Crystals that contain oxygen: identification of a crystal with a target density

To identify a crystal with a density of 7.372 g/cm³ (tolerance 0.200 g/cm³) among 11 crystals that contain oxygen, candidates were calculated sequentially with MACE-MPA-0 in MACE. For all candidates the mean atomic mass is available in advance:

```
candidate   structure  mean atomic mass (u)
Ca2TiSnO6        Pmm2                  34.3
Nd2TiAlO6      P4/mmm                  45.9
BaSr2Ta3O9     P4/mmm                  66.6
LuGaO3            R3m                  58.5
K2SrC2O6         R-3m                  26.0
SnO2         fluorite                  50.2
ScTaPb2O6       Fm-3m                  73.6
Sb2SeO2        I4/mmm                  70.9
CO2                Cc                  14.7
LaTiAlGeO6      F-43m                  38.2
Cd5Se4O        I4/mmm                  89.4
```

In earlier results for crystals that contain oxygen, mean atomic mass and density mostly increase together. Candidates are chosen accordingly.

First run: K2SrC2O6, with a density of 2.753 g/cm³.

The result falls short of the target. The next candidate has a higher mean atomic mass: ScTaPb2O6 (73.6 u), which gives 8.823 g/cm³.

From a straight line through the two most recent results, the target lies at a mean atomic mass of about 62.2 u. The next run is therefore LuGaO3 (mean atomic mass 58.5 u), giving 7.497 g/cm³.

The crystal therefore matches the target, and no further candidates are needed.